Selecting among crystals of three elements by Debye temperature

The question here is which of 11 crystals of three elements has a Debye temperature of 299.54 K, within 10.00 K, with the Debye temperature calculated for one candidate at a time at the MACE-MPA-0+D3(BJ) level in MACE.

As a starting point, the volume per atom of every candidate is available from earlier calculations, and these values are given in the following table.

<table>
<tr><th>candidate</th><th>structure</th><th>volume per atom (Å³)</th></tr>
<tr><td>Ga3AsP2</td><td>I-4m2</td><td>21.1</td></tr>
<tr><td>BaSnO3</td><td>cubic perovskite</td><td>14.4</td></tr>
<tr><td>Ga2GeS</td><td>I-42d</td><td>22.0</td></tr>
<tr><td>In2SbP</td><td>P-4m2</td><td>30.1</td></tr>
<tr><td>ScInN2</td><td>R3m</td><td>15.0</td></tr>
<tr><td>LuYO3</td><td>R32</td><td>14.0</td></tr>
<tr><td>LuTaO4</td><td>Immm</td><td>12.8</td></tr>
<tr><td>K2PtI4</td><td>P4/mmm</td><td>41.5</td></tr>
<tr><td>MgZn6O7</td><td>C2/m</td><td>9.9</td></tr>
<tr><td>In3As2P</td><td>Cmc2_1</td><td>27.7</td></tr>
<tr><td>NaLi2Sb</td><td>P6_3mc</td><td>21.5</td></tr>
</table>

Among crystals of three elements, earlier results indicate that a larger volume per atom mostly goes together with a lower Debye temperature, which served as a guide in selecting the next candidate.

Ga3AsP2 is taken as the first candidate and yields 362.20 K. As the result exceeds the target, the search turns to a crystal with a larger volume per atom, namely In3As2P (27.7 Å³), and obtains 239.87 K. Drawing a straight line through the two most recent results places the target at a volume per atom of roughly 24.5 Å³, which leads to Ga2GeS (22.0 Å³) and a result of 270.05 K. The value lies below the target, which points to a candidate whose volume per atom is smaller. For NaLi2Sb, with 21.5 Å³, the result is 304.65 K. As this result meets the target within the tolerance, this crystal is the one being looked for, and the search was complete after four runs.